### Search over pressure for a chosen isotopically pure lattice thermal conductivity at 300 K of GaAs (zinc blende)

The aim was to find the pressure at which the isotopically pure lattice thermal conductivity at 300 K of GaAs (zinc blende) reached 38.5 W/(m K), within 0.2 W/(m K). This was determined by calculations with PBEsol in GPAW. At no setting other than 0, 0.5, 1, 1.5 and 2 GPa was a run possible.

The first run, at 0 GPa, gave 36.9 W/(m K). The first run, at an extreme setting, had fallen short of the target. With only one direction open, 0.5 GPa came next. Its result was 37.8 W/(m K). A straight line through the last two runs reached the target at about 0.89 GPa. The nearest available setting, 1 GPa, gave 38.6 W/(m K). This was within the tolerance, and the search ended.